It was to be found which of 17 crystals that contain sodium reaches a band gap of 4.0 eV, within 0.3 eV. For this, the candidates were calculated one at a time with HSE06@PBE, using GPAW. Before these calculations, the structures were relaxed with PBEsol.

For each candidate, the mean atomic mass, which was known beforehand, is given in the following table.

| candidate | structure | mean atomic mass (u) |
|---|---|---|
| NaTlSb2Se4 | C2/m | 98.3 |
| NaLiMg2F6 | Amm2 | 19.3 |
| Na6S5O | P31m | 26.2 |
| Na4H3F | P4/mmm | 14.2 |
| Na4I2O | I4/mmm | 51.7 |
| Na2TeO3 | P321 | 36.9 |
| Na8Se3S | Pm-3m | 37.7 |
| NaZnHI2 | Pmmm | 68.6 |
| NaPN2 | I-42d | 20.5 |
| Na2AgI3 | P-3m1 | 89.1 |
| K4NaCl5 | Immm | 35.7 |
| KNa2TlF6 | Fm-3m | 40.3 |
| NaLiGa2Te4 | I-4 | 85.0 |
| NaHF2 | R-3m | 15.5 |
| NaBiSe2 | R3m | 97.5 |
| NaMgSb | P4/nmm | 56.4 |
| Rb2NaRhF6 | Fm-3m | 41.1 |

The candidates were chosen with the help of earlier results for crystals that contain sodium, in which a higher mean atomic mass mostly goes together with a smaller band gap.

First, K4NaCl5 was calculated, with a result of 6.4 eV. The result exceeded the target, and NaZnHI2, whose mean atomic mass was 68.6 u, was chosen for its higher mean atomic mass. It gave 1.2 eV. By a linear estimate through the last two results, the target lies at a mean atomic mass of about 50.9 u. Among the remaining candidates, Na4I2O is closest, at 51.7 u, and gave 3.9 eV. This crystal is therefore the one that was looked for, and the search was ended there.